## Finding the pressure that gives TiSnPb2O6 (P4/mmm) a chosen lattice parameter a

For TiSnPb2O6 (P4/mmm), we look for the pressure at which the lattice parameter a comes to 4.083 Å, within 0.004 Å. Each run is a calculation with PBE in SIESTA. Calculations are available only at the following settings: 0, 3, 6 and 9 GPa.

Our starting point is 6 GPa, which gives 4.033 Å.

The value so far is too low. Since pressure usually shortens the lattice parameters, the next setting should lie on the side this indicates, so we try 0 GPa. It gives 4.083 Å.

This is within the tolerance of the target, so the search ends here.